**Searching crystals of space group C2/m that contain palladium for a given Debye temperature**

The question is which of 11 crystals of space group C2/m that contain palladium has a Debye temperature of 344.6 K, within 9.0 K. The Debye temperature is calculated with PET-OMat-S in UPET 0.3.1, for one candidate at a time. Below, the volume per atom of each candidate is given. All values stem from earlier calculations.

| candidate | volume per atom (Å³) |
|---|---|
| FeCo2Pd2 | 13.0 |
| Na4PdPtAs4 | 23.0 |
| MnCoPd2 | 14.1 |
| In2NiPd | 19.3 |
| Ni5Pd2 | 12.2 |
| AgHgPd2 | 17.3 |
| NaLiPd6 | 15.4 |
| Li4NiPdAs4 | 17.7 |
| Co5Pd3 | 12.7 |
| HgPdPtTe3 | 25.5 |
| Sr4MnPdO6 | 15.6 |

The choice is guided by earlier results. For crystals of space group C2/m that contain palladium, those with a larger volume per atom mostly show a lower Debye temperature.

First, Li4NiPdAs4 is calculated. The result is 273.3 K. This falls short of the target. The next crystal, MnCoPd2, has a smaller volume per atom of 14.1 Å³. Its result is 341.3 K. So this crystal meets the target of 344.6 K. The search stops.